To find a crystal among 14 crystals of space group P4/mmm with a transverse speed of sound of 3.555 km/s (within 0.060 km/s), I calculated candidates one at a time using SevenNet-0 in SevenNet.

Here is the mean nearest-neighbour distance for each candidate, taken from earlier calculations:

| candidate | mean nearest-neighbour distance (Å) |
|---|---|
| Y3InP2N2 | 2.65 |
| MgZnS2 | 2.58 |
| Ca2MgSbN | 2.51 |
| Ba2ZrSnO6 | 2.27 |
| NbCo2Pt | 2.66 |
| Ba2TiRuO6 | 2.18 |
| TaCo2Ru | 2.62 |
| K2ZnCdF6 | 2.26 |
| Sr2HfNbO6 | 2.22 |
| SrNb2PbO6 | 2.20 |
| WSiGe | 2.67 |
| LuScAl2O6 | 1.98 |
| CaCuO2 | 2.08 |
| Ni2Ru3 | 2.60 |

To pick the next candidate, it helps that earlier results for crystals of space group P4/mmm show the transverse speed of sound mostly falling as the mean nearest-neighbour distance rises: a larger mean nearest-neighbour distance tends to mean a lower transverse speed of sound.

1. Starting with LuScAl2O6, the result is 4.092 km/s.
2. Since the result is above the target, I picked Ba2TiRuO6, with a larger mean nearest-neighbour distance of 2.18 Å, and got 3.394 km/s.
3. The last two results, joined by a straight line, reach the target at a mean nearest-neighbour distance of about 2.13 Å. So next is CaCuO2, with 2.08 Å, giving 3.519 km/s.

With that, the search is over, since this crystal meets the target within tolerance.